## Finding the pressure that gives ZrO2 (fluorite) a chosen volume per atom

The question here is at which pressure the volume per atom of ZrO2 (fluorite) reaches 10.51 Å³, to within 0.02 Å³. We answer it with PBEsol calculations in ABINIT. The calculations can only be run at the following settings: 0, 2.5, 5, 7.5 and 10 GPa.

At 0 GPa, the starting point, the calculation yields 10.81 Å³. The result so far is too high. Since pressure lowers the volume per atom, the next setting should lie on the side that corrects this, so we ran 2.5 GPa, which gave 10.71 Å³.

Drawing a straight line through the last two results, we expect the target near 7.5 GPa. We take the closest setting we can, 7.5 GPa, and get 10.52 Å³. This meets the target within the tolerance, and the search stops here. All together, three runs were made.